Here is how I searched the 9 crystals of space group I-4m2 for one with a maximum zone-centre phonon frequency without LO shift of 1338.28 cm⁻¹, to within 30.00 cm⁻¹. Each maximum zone-centre phonon frequency without LO shift was calculated separately with MACE-MPA-0+D3(BJ) in MACE.

For every candidate the mean atomic mass was already available, as the table below shows.

| candidate | mean atomic mass (u) |
|---|---|
| AlGa4As5 | 68.0 |
| NbAlSi2O8 | 25.3 |
| In5AsP4 | 77.3 |
| Si4SnC5 | 29.1 |
| ScNbSi2O8 | 26.8 |
| ScTaSi2O8 | 34.2 |
| RbScH4 | 22.4 |
| YNbSi2O8 | 30.5 |
| LaNbSi2O8 | 34.7 |

In earlier results for crystals of space group I-4m2, the ones with a higher mean atomic mass mostly have a lower maximum zone-centre phonon frequency without LO shift, so I picked candidates with that in mind.

For ScTaSi2O8, the first one I calculated, the result was 1016.36 cm⁻¹.

The value fell short, so I went on to RbScH4, whose mean atomic mass of 22.4 u is lower. It came out at 1345.96 cm⁻¹.

This is therefore the crystal the search was meant to find, reached after two runs.